**Screening films that contain hafnium for a target density of states near the Fermi level**

Which of these 11 films that contain hafnium has a density of states near the Fermi level of 1.64 states/eV per atom, within 0.02 states/eV per atom? I calculated the density of states near the Fermi level one candidate at a time with PBEsol in Quantum ESPRESSO. Earlier calculations give the mean nearest-neighbour distance of every candidate, listed below.

| candidate | crystal structure | film | mean nearest-neighbour distance (Å) |
|---|---|---|---|
| ZrHf3N4(11-20) | R-3m | 8.0 Å | 2.159 |
| HfTi4N5(001) | Immm | 22.7 Å | 2.079 |
| Hf2GaSi(100) | Pmn2_1 | 7.4 Å | 2.585 |
| Hf2NiRu(110) | P4/mmm | 8.9 Å | 2.599 |
| ZrHfN2(11-20) | P-6m2 | 4.7 Å | 2.102 |
| HfCoNiSi2(100) | I-4m2 | 7.4 Å | 2.297 |
| HfN(001) | rock salt | 6.8 Å | 2.187 |
| Hf2Ta3C5(001) | – | 11 Å, Hf at the surface | 2.197 |
| Zr3Hf(0001) | P6_3/mmc | 5.1 Å | 2.913 |
| Zr3HfNbN5(010) | Imm2 | 4.5 Å | 2.189 |
| HfCo2Si2(100) | I4/mmm | 7.4 Å | 2.314 |

Earlier results for films that contain hafnium show that those with a larger mean nearest-neighbour distance mostly have a higher density of states near the Fermi level as well. That guides which candidate to try.

1. ZrHf3N4(11-20) goes first and comes out at 0.53 states/eV per atom.
2. The result is below the target, so the next candidate should have a larger mean nearest-neighbour distance. Zr3Hf(0001) has 2.913 Å and comes out at 1.63 states/eV per atom.

This result fits, so this crystal is the answer and the search ends.